# Finding the biaxial strain in the (10-10) plane that gives CdS (wurtzite) a target mean nearest-neighbour distance

To find the biaxial strain in the (10-10) plane that brings the mean nearest-neighbour distance of CdS (wurtzite) to 2.481 Å (within 0.001 Å), I ran a series of LDA calculations in GPAW. Keep in mind that I can only compute at -1, 0, +1 and +2 %.

First I tried 0 %. That gives 2.488 Å. At this point the value is too high. Since stretching a crystal usually moves its atoms apart, I moved to -1 %, which gave 2.481 Å. Since this is within the tolerance, I ended the search here.